**Determination of the biaxial strain in the (001) plane that yields a target minimum optical phonon frequency in CoSi (P2_13)**

For CoSi (P2_13), the biaxial strain in the (001) plane is sought at which the minimum optical phonon frequency comes to 182.84 cm⁻¹, with a tolerance of 0.70 cm⁻¹. The runs are PET-OMat-S calculations performed in UPET. The set of settings at which runs are possible is limited to -1, -0.5, 0, +0.5 and +1 %.

The first run, at 0 %, gives 179.91 cm⁻¹. As the result is too low and its dependence on the setting is not yet known, a second run follows at +0.5 %, which yields 176.24 cm⁻¹.

Linear estimation from the last two results places the target near -0.40 %. The closest setting available is -0.5 %, where the value is 182.74 cm⁻¹. Since this is within the tolerance, the search terminates here, having required three runs.